### Search for a target effective hole mass among crystals that contain silicon

The effective hole mass of 10 crystals that contain silicon is calculated one candidate at a time, with PBE+D3(BJ) in SIESTA 5.4.2, until one comes within 0.10 mₑ of 1.26 mₑ.

For each candidate, the band gap has been determined in earlier calculations:

\begin{tabular}{lr}
\hline
candidate & band gap (eV) \\
\hline
MgZnSiGeO6 (R3) & 3.365 \\
ZnSiN2 (Pna2\_1) & 3.699 \\
Mg2SiGeO6 (R3) & 4.221 \\
MgSiAs2 (Pna2\_1) & 1.559 \\
ZnSiN2 (R-3m) & 2.434 \\
Si3PbC4 (Pmm2) & 0.756 \\
SiO2 (rutile) & 5.034 \\
SiSnC2 (P6\_3mc) & 1.080 \\
ZnSiN2 (R3m) & 0.744 \\
Mg2SiH2O5 (Imm2) & 4.334 \\
\hline
\end{tabular}

Among crystals that contain silicon, earlier calculations indicate that those with a larger band gap generally also have a larger effective hole mass, and the selection was made on this basis.

For the first candidate, SiSnC2, the effective hole mass comes out as 0.48 mₑ. This result is too low, so a crystal with a larger band gap is taken next: MgSiAs2, with 1.559 eV. It gives 0.29 mₑ. The calculation for MgSiAs2 moved the result away from the target, in contradiction to the rule of thumb. The band gap alone does not decide the outcome, and further candidates are calculated. To raise the result, a candidate with a larger band gap is selected: ZnSiN2 (R-3m) (2.434 eV), giving 0.66 mₑ. From the last two results, a linear estimate gives a band gap of roughly 3.853 eV. The nearest remaining candidate, ZnSiN2 (Pna2_1), has 3.699 eV and gives 1.18 mₑ. Its value lies within the tolerance, and it is thus the crystal sought.